There are 13 crystals that contain silicon to choose from, and the target is a band gap of 1.75 eV, within 0.30 eV. Each candidate gets its own r2SCAN+D3(BJ) calculation in the unnamed plane-wave code. Earlier calculations already give the volume per atom of each candidate, as the table shows.

\begin{tabular}{lr}
\hline
candidate & volume per atom (Å³) \\
\hline
Si2GeSn3N8 (Cm) & 10.88 \\
HfSiO4 (I4\_1/amd) & 10.71 \\
ZrSi3S8 (C2/m) & 19.40 \\
SiH9C3Cl (P2\_1/m) & 10.84 \\
ZrSi3S8 (P2/m) & 19.28 \\
Sr2SiO4 (I4/mmm) & 11.86 \\
Ca2SiO4 (I4/mmm) & 10.45 \\
Li6SiSn2F18 (P3) & 10.57 \\
Li6Si2SnF18 (P3) & 10.01 \\
ZrSiS4 (P2/m) & 20.55 \\
Zr3SiS8 (P-3m1) & 21.66 \\
ZrSi3S8 (P-3m1) & 19.35 \\
SiS2 (CdI2 type) & 18.10 \\
\hline
\end{tabular}

Guided by earlier results for crystals that contain silicon, the search relies on the finding that those with a larger volume per atom mostly show a smaller band gap.

1. The first candidate is Ca2SiO4, and its band gap comes out as 4.90 eV.
2. Above the target, then. Next in line is SiS2, chosen for its larger volume per atom of 18.10 Å³, and it gives 1.73 eV.

This is the crystal the search was looking for, found after two runs.